### Thickness of a film with (001) faces needed for the target work function of TiSi2 (Fddd)

Using PBEsol in GPAW, we search for the thickness of a film with (001) faces at which the work function of TiSi2 (Fddd) equals 3.84 eV within 0.01 eV. The available settings are limited to 6.4, 8.5, 10.6 and 12.7 Å.

At 10.6 Å, the first run gives 3.75 eV. This is too low, and one run does not show which way to go, so a second run follows at 12.7 Å. It gives 3.72 eV. The change went the wrong way. Going to the other side, at 6.4 Å, gives 3.85 eV. The target, 3.84 eV, is met within tolerance. Search complete.